Out of 13 films with (100) faces we seek one whose ionisation energy is 7.1 eV to within 0.1 eV, computing the ionisation energy for one candidate at a time with PBEsol+D3(BJ) in SIESTA 5.4.2. The geometries come from a prior relaxation with PBEsol, a method other than the one used for the properties. For each candidate, the table lists the band gap obtained in earlier calculations.

| candidate | crystal structure | film | band gap (eV) |
|---|---|---|---|
| Al3GaInAs5(100) | Imm2 | 8.1 Å | 0.9 |
| KCuS2(100) | Cmcm | 5.4 Å | 0.8 |
| Ag2GeS3(100) | Cmc2_1 | 5.8 Å | 1.6 |
| NaAgO2(100) | C2/m | 8.4 Å | 0.5 |
| GaIn2P3(100) | I-4m2 | 6.1 Å | 0.4 |
| AgAuTe(100) | Cmcm | 8.8 Å | 0.6 |
| Zn3Hg3Se4S2(100) | – | 11 Å, S at the surface | 1.2 |
| Ga2InSb2P(100) | I-4m2 | 8.5 Å | 0.2 |
| AlGa2Sb3(100) | Imm2 | 4.3 Å | 1.2 |
| Al2O3(100) | C2/m | 5.8 Å | 4.2 |
| Al3SbAs2(100) | Imm2 | 8.3 Å | 1.0 |
| MgGeO3(100) | Pnma | 5.1 Å | 2.1 |
| SnO2(100) | I4/m | 10.7 Å | 0.8 |

The choice of candidates is guided by a trend seen in earlier results for films with (100) faces: where the band gap is larger, the ionisation energy is mostly higher as well.

Candidate 1 is AlGa2Sb3(100), giving 4.8 eV. Since the value is too low, the next crystal should have a larger band gap. The choice is Al2O3(100), at 4.2 eV, and it yields 7.1 eV. The result matches the target of 7.1 eV within the tolerance, and this crystal is the one sought. The search ends after two runs.